# Exercise: finding a target minimum direct gap among crystals of three elements

Among 13 crystals of three elements, which one has a minimum direct gap of 3.608 eV, to within 0.100 eV? Each candidate is calculated in turn with PBEsol, using Quantum ESPRESSO 7.5.

Earlier calculations give the mean nearest-neighbour distance of each candidate, as listed in the table below.

| candidate | structure | mean nearest-neighbour distance (Å) |
|---|---|---|
| LaNbO4 | C2/c | 1.97 |
| Zn2NCl | Pna2_1 | 2.03 |
| AlB3N4 | P-43m | 1.64 |
| CsZnSb | P-6m2 | 3.05 |
| Sn2Se3S | R-3m | 2.66 |
| B3AsP2 | P3m1 | 1.97 |
| Al5As4P | R3m | 2.43 |
| Li2CN2 | I4/mmm | 1.56 |
| YOF | P4/nmm | 2.30 |
| Ca2AuSb | Heusler | 3.20 |
| InAlN2 | R-3m | 2.14 |
| NaNbO3 | R3c | 2.00 |
| NbPO5 | Pnma | 1.64 |

Among crystals of three elements, a larger mean nearest-neighbour distance has mostly gone with a smaller minimum direct gap in earlier results. This helps us decide which candidate to try.

The first candidate is CsZnSb, whose minimum direct gap comes out at 0.567 eV. This is too low, so the next candidate should have a smaller mean nearest-neighbour distance: NaNbO3, with 2.00 Å. It gives 2.693 eV. To bring the value up, we pick a crystal with a smaller mean nearest-neighbour distance: AlB3N4, at 1.64 Å. This gives 3.474 eV. A linear estimate from the last two results suggests a mean nearest-neighbour distance of about 1.58 Å. Among those left, Li2CN2 is nearest, with 1.56 Å. Its result is 3.645 eV. As this falls within the tolerance, the search ends with this crystal, after four runs in total.